Using PET-MAD-S 1.6 in UPET, we searched for the pressure that brings the lattice parameter b of Y2HfGeO7 (Cm) to 3.5705 Å, with a tolerance of 0.0050 Å. Our runs are restricted to 0, 2.5, 5, 7.5 and 10 GPa, which means any answer must come from among these points.

The first run, at 0 GPa, gave 3.6174 Å. The value obtained so far was too high, and since pressure usually shortens the lattice parameters, the search moved to 5 GPa, which gave 3.5730 Å. Since this is within the tolerance, the search was complete.